Among 9 crystals that contain bismuth, the aim was to find one with a formation energy of -1.53 eV/atom, within 0.05 eV/atom. Each candidate was calculated separately with MACE-MPA-0+D3(BJ) in MACE.

The following table lists the candidates with their mean atomic mass, which did not need to be calculated.

| candidate | structure | mean atomic mass (u) |
|---|---|---|
| GeBiTe3 | R-3 | 133 |
| GeSnBi4Se8 | Cm | 119 |
| Bi2TeSe | P3m1 | 156 |
| Ba2Ca2BiAsS | I4mm | 96 |
| AgBiAsI | R3m | 130 |
| AgBiSbI | R3m | 141 |
| Bi4Te3O3 | R3m | 127 |
| BiSbI3Cl3 | P3 | 102 |
| Al3BiO6 | Cm | 39 |

Earlier results for crystals that contain bismuth showed that those with a higher mean atomic mass mostly had a higher formation energy, and this was used to guide the choice of candidates.

The first candidate was AgBiAsI, with a calculated formation energy of -0.17 eV/atom. The value was too high. The next candidate therefore had a lower mean atomic mass: Ba2Ca2BiAsS, with 96 u, which gave -1.37 eV/atom. This was too high, so a crystal with a lower mean atomic mass was chosen next: Al3BiO6, whose mean atomic mass was 39 u. It gave -2.54 eV/atom. After three runs, the search ended without a match. Based on the results so far and the rule that guided the search, the wanted crystal should have had a mean atomic mass between 39 u and 96 u, but none of the untried candidates fell in that range. The closest result was that of Ba2Ca2BiAsS, at -1.37 eV/atom.